How thickness of a film with (11-20) faces controls the mean nearest-neighbour distance of Ga2CS (R3m)

We look for the thickness of a film with (11-20) faces that gives Ga2CS (R3m) a mean nearest-neighbour distance of 2.0282 Å, to within 0.0030 Å. Each run is a PET-MAD-S 1.6 calculation in UPET. We may pick from 3.5, 5.3, 7 and 8.8 Å. No other setting can be run.

First try: 5.3 Å. This gives 2.0153 Å.

The result is too low. One run says nothing about direction. So 8.8 Å is tried. The result is 2.0278 Å.

Target reached: 8.8 Å gives 2.0278 Å. The search needed two runs.